Goal: find the biaxial strain in the (010) plane at which the band gap of Ga3In2As3P2 (Cm) reaches 0.277 eV, within 0.020 eV. Calculated with PBE+D3(BJ) in GPAW. Note on geometry. Relaxed earlier with PBEsol, a different method. We can compute at 0, +0.5, +1 and +1.5 % and at no other settings.

First run at 0 %: 0.502 eV. The first run used the setting at one end of the range. Its value was too high. Only settings on one side are left, so +1 % is next. It gives 0.330 eV. By a straight line through the last two points, the target lies at about +1.31 %. The run at +1.5 %, the closest setting available, gives 0.242 eV. +1 % and +1.5 % are neighbours, and the target of 0.277 eV falls between their results. Neither is close enough. The search ends without a match. Best is +1.5 %, at 0.242 eV. Linear interpolation gives about +1.30 % for the target.